This search covers 11 crystals of space group P-3m1 and looks for an elastic constant C13 of 99.66 GPa within 5.00 GPa, using PBEsol as implemented in the unnamed code for one candidate after another. For each candidate, the mean nearest-neighbour distance is known from earlier calculations and is given in the following table.

| candidate | mean nearest-neighbour distance (Å) |
|---|---|
| Cs5RbCl6 | 3.410 |
| TaNbC | 2.178 |
| AlInCu2O4 | 1.889 |
| Cs5RbF6 | 2.940 |
| TiMo3N4 | 2.141 |
| K3NaSe2O8 | 1.919 |
| Ag2AuSn | 2.866 |
| GaInCu2O4 | 1.895 |
| Al2InN3 | 2.096 |
| In2CuAg | 2.662 |
| Cs5RbBr6 | 3.558 |

Among crystals of space group P-3m1, a larger mean nearest-neighbour distance mostly goes with a lower elastic constant C13, according to earlier results. This tells us where to look first.

The first candidate is Cs5RbF6. Its elastic constant C13 comes out as 20.56 GPa. The result is below the target. We move to a smaller mean nearest-neighbour distance and pick TiMo3N4 (2.141 Å), which gives 200.82 GPa. A straight line through the last two results puts the target at a mean nearest-neighbour distance of about 2.589 Å. Of the candidates left, In2CuAg comes nearest (2.662 Å), and it gives 65.13 GPa. Since we fell short, we look for a smaller mean nearest-neighbour distance. TaNbC, at 2.178 Å, gives 138.13 GPa. End of search, four runs in total. To reach 99.66 GPa, the crystal would need a mean nearest-neighbour distance between 2.178 Å and 2.662 Å, as both the results and the search rule indicate. None of the remaining untried candidates lies there. The closest value we obtained was 65.13 GPa, for In2CuAg.